Films with (100) faces: screening by electron affinity

Which of 13 films with (100) faces has an electron affinity of 4.33 eV, within 0.10 eV? To answer this, the electron affinity is computed for each candidate in turn, with r2SCAN+D3(BJ) in the unnamed code.

The band gap of each candidate, known from earlier calculations, is listed in the following table.

```
candidate,crystal structure,film,band gap (eV)
Zn2GeSnAs4(100),I-4,5.7 Å,0.22
CdSO4(100),Pmn2_1,13.0 Å,3.64
ZnCd2Se2S(100),I-4m2,4.2 Å,2.35
HfO2(100),P4_2/nmc,8.9 Å,3.76
ThGeO4(100),I4_1/amd,10.9 Å,4.38
GaAlN2(100),P-4m2,11.0 Å,2.48
Al2GaInN4(100),I-4,11.3 Å,0.63
KLaHf2O6(100),I-42m,8.5 Å,4.15
BaBiClO2(100),Cmcm,11.6 Å,2.29
Sc4Se2SO3(100),C2,4.4 Å,2.15
SiO2(100),rutile,8.4 Å,5.66
LaScO3(100),Pnma,8.6 Å,4.06
V2O5(100),Pmmn,5.3 Å,2.74
```

Previous results for films with (100) faces show band gap and electron affinity varying in opposite directions in most cases, those with a larger band gap having a smaller electron affinity. This was used to direct the search.

The first calculation, for SiO2(100), yields an electron affinity of 3.43 eV. This result is too low, so a crystal with a smaller band gap is taken next: ThGeO4(100), with 4.38 eV. It gives 2.90 eV. The result for ThGeO4(100) moved away from the target, contrary to the rule of thumb, so the band gap does not alone determine the outcome. The search continues. Since the result is too low, GaAlN2(100) is chosen next for its smaller band gap of 2.48 eV. Its calculated value is 3.32 eV. The value falls short of the target. The next candidate therefore has a smaller band gap: Al2GaInN4(100), at 0.63 eV, which gives 4.42 eV. As the result lies within the tolerance, the search ended with this crystal.